Our goal is an effective electron mass of 0.88 mₑ, within 0.03 mₑ, among 8 crystals of four elements. We run LDA in FLEUR on one candidate at a time. Structure relaxation was done beforehand, using r2SCAN+D3(BJ).

The table below lists the minimum direct gap of each candidate, taken from earlier calculations.

```
candidate   structure  minimum direct gap (eV)
Rb2CaH2Cl2     P4/mmm                    3.379
GaInSeS        P6_3mc                    0.665
Cs2CaH2Cl2     P4/mmm                    3.567
Na2CaH2Cl2     P4/mmm                    2.321
La2SeCl2F2       R-3m                    2.480
Sb2TeSeS          R3m                    0.744
BiSbTeSe2         R3m                    0.457
WMoSe2S2        P-6m2                    0.620
```

Among crystals of four elements, a larger minimum direct gap mostly goes with a larger effective electron mass, according to earlier results. That helps us decide which candidate to try.

1. For GaInSeS, the first crystal we try, the result is 0.11 mₑ.
2. To bring the result up, we choose Rb2CaH2Cl2, whose minimum direct gap of 3.379 eV is larger. Its result is 0.87 mₑ.

This is the crystal we were looking for, so the search stops here.